Finding a crystal with a chosen minimum optical phonon frequency among crystals of space group P3m1

This section records a search among 9 crystals of space group P3m1 for one with a minimum optical phonon frequency of 66.7 cm⁻¹, with a tolerance of 3.0 cm⁻¹. Candidates are calculated one after another with PET-OMat-S using UPET.

Earlier calculations provide the bulk modulus of every candidate, as listed in the following table.

```
candidate   bulk modulus (GPa)
Co10NiPd                 160.8
GaNiCu                   128.8
Mg2Hg2SeS3                49.6
Mn2CdHgS4                 56.5
CoRhBiAs                 121.9
AlCuIr2                  207.4
AlIn2Sb2P                 44.9
TaNbCrN3                 266.8
TiTaCrN3                 255.1
```

For crystals of space group P3m1, previous results indicate that the bulk modulus and the minimum optical phonon frequency tend to rise together, a higher bulk modulus mostly accompanying a higher minimum optical phonon frequency. The next candidate is chosen with this in mind.

Beginning with Co10NiPd, the result is 38.1 cm⁻¹. The value is too low. A crystal with a higher bulk modulus is taken next, TiTaCrN3 (255.1 GPa), and gives 68.2 cm⁻¹. The search therefore ends here, after two runs, with this crystal as the answer.